A survey of crystals that contain selenium for a prescribed minimum direct gap

The aim here is to identify, among 9 crystals that contain selenium, a crystal whose minimum direct gap equals 1.3 eV within 0.1 eV. Candidates are calculated one after another with HSEsol in VASP 6.6.1. The geometries were not optimised in this step, having previously been relaxed with PBE+D3(BJ).

Known values of the mean atomic mass for all candidates are collected in the table below.

```
candidate	structure	mean atomic mass (u)
ZrPtSe2S2	Pm	85
HgPbTeSe	P6_3mc	154
Mo4TeSe7	Pm	89
Bi3SbTe4Se2	Cm	142
AlGa2InSe4	P3m1	75
Sb2Se3	Pnma	96
Sb2TeSe2	R-3m	106
Sn2SeS3	P3m1	69
HfPtSe3S	Pm	107
```

For crystals that contain selenium, earlier results suggest that a higher mean atomic mass usually accompanies a smaller minimum direct gap, and the candidates are chosen with this in mind.

The first calculation, for Sb2TeSe2, gives a minimum direct gap of 0.4 eV. To raise the result, the search moves to a lower mean atomic mass, selecting Sn2SeS3 (69 u). The value obtained is 2.0 eV. A linear estimate from the last two results suggests a mean atomic mass of roughly 85 u. Among the candidates left, ZrPtSe2S2 (85 u) is nearest, and its calculation yields 1.3 eV. This crystal thus satisfies the criterion, and the search ends here.